## A survey of crystals of the NiAs type that contain tellurium in pursuit of a target volume per atom

Which of 10 crystals of the NiAs type that contain tellurium has a volume per atom of 16.72 Å³, within 0.70 Å³? The volume per atom is calculated with PBE in VASP 6.6.1, one candidate at a time.

The mean atomic mass is already known for each candidate and is listed in the following table.

\begin{tabular}{lr}
\hline
candidate & mean atomic mass (u) \\
\hline
BTe & 69.2 \\
RhTe & 115.3 \\
BaTe & 132.5 \\
BiTe & 168.3 \\
WTe & 155.7 \\
TeO & 71.8 \\
BeTe & 68.3 \\
HgTe & 164.1 \\
NiTe & 93.1 \\
PdTe & 117.0 \\
\hline
\end{tabular}

The choice of candidates is guided by a trend seen in earlier results for crystals of the NiAs type that contain tellurium, in which a higher mean atomic mass is mostly accompanied by a larger volume per atom.

The search starts with HgTe, which gives 29.43 Å³. With the value above the target, RhTe is chosen for its lower mean atomic mass of 115.3 u. Its result is 20.30 Å³. A linear estimate from the last two results gives a mean atomic mass of about 96.2 u. NiTe is nearest among those left. Its mean atomic mass is 93.1 u, and it gives 18.55 Å³. Linear estimation gives a mean atomic mass of about 69.9 u for the target. Among the candidates left, BTe lies nearest at 69.2 u, and its result is 16.90 Å³. This crystal fulfils the requirement, and no further candidates need to be examined.